# Matching a wanted shear modulus within crystals that contain magnesium

The 16 crystals that contain magnesium are searched for a shear modulus of 24 GPa, within 3 GPa, by calculating one candidate at a time with MACE-MPA-0 in MACE. The table lists the formation energy of each candidate, as obtained in earlier calculations.

\begin{tabular}{lrr}
\hline
candidate & structure & formation energy (eV/atom) \\
\hline
Mg4HfSiO8 & C2/m & -2.9496 \\
LaMg2Al3 & P6/mmm & -0.2031 \\
MgHgO2 & P-4m2 & -1.5213 \\
Mg4Zn3O7 & R3m & -2.2330 \\
Mg2ZrHfO6 & P4/mmm & -2.6674 \\
Mg6Zn2BN & P4/mmm & -0.0425 \\
MgHg2Te3 & P3m1 & -0.4189 \\
MgCdGe2O6 & R3 & -1.9232 \\
Mg2GeO4 & P-3m1 & -2.4295 \\
MgHg4S5 & I-4m2 & -0.3867 \\
MgHfAl2O6 & P4/mmm & -2.7885 \\
MgCuO2 & R3m & -1.6317 \\
Mg6CoNi2 & P2 & -0.0923 \\
Mg7V & Fm-3m & 0.1695 \\
MgZn2CuO4 & Cm & -1.5900 \\
MgSnSeC & Aem2 & 0.0559 \\
\hline
\end{tabular}

For crystals that contain magnesium, earlier results link a higher formation energy mostly to a lower shear modulus. The search uses this to choose candidates.

Starting with Mg4HfSiO8 gives 76 GPa. The result is too high, so MgHg2Te3 follows, with a higher formation energy of −0.4189 eV/atom. It yields 14 GPa. This is too low, so a crystal with a lower formation energy comes next: MgHgO2, with −1.5213 eV/atom. It gives 25 GPa. The result is within the tolerance, and this crystal is the one sought.